The aim was to find, among 10 crystals that contain cadmium, a crystal whose density of states near the Fermi level equals 0.593 states/eV per atom to within 0.020 states/eV per atom. Each candidate was calculated in turn using PW91 in SIESTA. All calculations were carried out on structures relaxed beforehand with PBEsol.

The candidates and their known mean atomic masses are listed in the table below.

| candidate | mean atomic mass (u) |
|---|---|
| Ti4CdP4S (I4/mmm) | 45.98 |
| Cd7Si (P4/mmm) | 101.87 |
| Mn4CdS5 (R-3m) | 49.25 |
| CdFe4P4S (I4/mmm) | 49.17 |
| Cd5TeSe2S2 (R-3m) | 91.17 |
| CdGeN2 (P3m1) | 53.26 |
| Mn4CdP4S (I4/mmm) | 48.81 |
| CdAg (CsCl type) | 110.14 |
| Al5Cd2 (I4/mmm) | 51.39 |
| CdCu2SnO4 (P-3m1) | 52.78 |

Earlier data for crystals that contain cadmium suggest that the mean atomic mass and the density of states near the Fermi level vary in opposite directions: where the mean atomic mass is higher, the density of states near the Fermi level is mostly lower. The choice of candidates followed this pattern.

Al5Cd2 was calculated first, with a density of states near the Fermi level of 0.368 states/eV per atom.

To raise the value, a candidate with a lower mean atomic mass was selected. Mn4CdP4S, with 48.81 u, gave 0.587 states/eV per atom.

As the value lies within the tolerance, this is the crystal sought, found after two runs.